### Finding the share of Si replaced by Ge that gives Si5SnN8 (Pm) a chosen mean nearest-neighbour distance

This section finds the share of Si replaced by Ge at which Si5SnN8 (Pm) has a mean nearest-neighbour distance of 1.79 Å, within 0.01 Å. The runs use PET-OMAD-S+D3(BJ) in UPET. The calculations cover only the settings 0, 40, 60, 80 and 100 %.

At 100 %, the first run gives 1.84 Å.

Too high a result at the end of the range leaves only one direction open. The first run gave such a result. The next run therefore uses 60 %. It yields 1.79 Å.

This lies close enough to the target of 1.79 Å. The search stops after two runs.